The question was at which biaxial strain in the (100) plane the band gap of ZrHfS4 (P2/m) reaches 0.68 eV, within 0.01 eV. We answered it with PBEsol calculations in SIESTA 5.4.2. The crystal structures had been relaxed with PBE+D3(BJ) before these calculations. Runs were only possible at -2, -1, 0, +1 and +2 %.

We started at 0 %, which gave 0.63 eV. Too low. With only one point the direction was unclear, so we ran a second calculation at -1 %, which gave 0.57 eV. A straight line through the last two runs reached the target at about +0.8 %. The nearest available setting was +1 %, which gave 0.68 eV. The value was within the tolerance, so we stopped after three runs.

The table below lists every run in the order it was carried out.

| strain (%) | band gap (eV) |
|---|---|
| 0 | 0.63 |
| -1 | 0.57 |
| 1 | 0.68 |